### A crystal with a given density among crystals of space group P3_121

Calculations with MACE-MPA-0 in MACE are run on 9 crystals of space group P3_121, one after the other, until one has a density of 4.433 g/cm³ within 0.200 g/cm³.

We already have the mean atomic mass for every candidate, as follows.

| candidate | mean atomic mass (u) |
|---|---|
| CdTe | 120.00 |
| ZnPbO2 | 76.14 |
| BaZnO2 | 58.68 |
| TiO2 | 26.62 |
| HgSe | 139.78 |
| SiO2 | 20.03 |
| GeO2 | 34.88 |
| AlBiO4 | 49.99 |
| BPO4 | 17.63 |

The choice is guided by earlier results for crystals of space group P3_121. In these, the density is mostly higher where the mean atomic mass is higher. The search begins with BaZnO2. The calculated density is 5.522 g/cm³. To bring the value down, a crystal with a lower mean atomic mass is chosen. This is GeO2 (34.88 u), which gives 4.031 g/cm³. A straight line through the last two results puts the target at a mean atomic mass of about 41.30 u. Of those left, AlBiO4 is nearest, with 49.99 u. It gives 5.133 g/cm³. The search stopped after three runs. According to the results and the search rule, the wanted mean atomic mass lies between 34.88 u and 49.99 u. No untried candidate has a mean atomic mass in this range. The closest result was 4.031 g/cm³, for GeO2.